**Data on Si4GeC3 (P-43m): strain normal to the plane versus biaxial strain in the (001) plane**

At which biaxial strain in the (001) plane does the strain normal to the plane of Si4GeC3 (P-43m) come to -0.6 %, within 0.1 %? The question was answered with rMS-RPBEl calculations carried out in VASP. Runs are available at -1.6, -0.8, +0.8 and +1.6 % and at no other settings, which means the setting in question can only be one of these.

The search begins at -0.8 %, where the result is 0.6 %.
It is known that a crystal that is stretched in a plane usually gets thinner across it. With the current value too high, this pointed the search toward +1.6 %, and the run there gave -1.2 %.
A straight line through the last two runs reaches the target at about +0.80 %, so the nearest available setting, +0.8 %, is taken next and gives -0.6 %.
This satisfies the tolerance, and the search is complete.